# Tuning the transverse speed of sound of SrSe (rock salt) by share of Sr replaced by Pb

A series of PET-OMAD-S calculations in UPET 0.3.1 was undertaken to establish the share of Sr replaced by Pb at which the transverse speed of sound of SrSe (rock salt) lies within 0.040 km/s of 1.613 km/s. Runs are possible at 0, 25, 75 and 100 % and at no other settings.

The initial run was made at 0 % and produced 2.398 km/s. The first run used the setting at one end of the range, and its value came out too high. That leaves only the settings on one side, so 75 % is tried next. It gives 1.760 km/s. A straight line through the last two runs reaches the target at about 92 %. The nearest available setting is 100 %, which gave 1.609 km/s. At 100 %, the result of 1.609 km/s lies within the tolerance, and the search was concluded after three runs.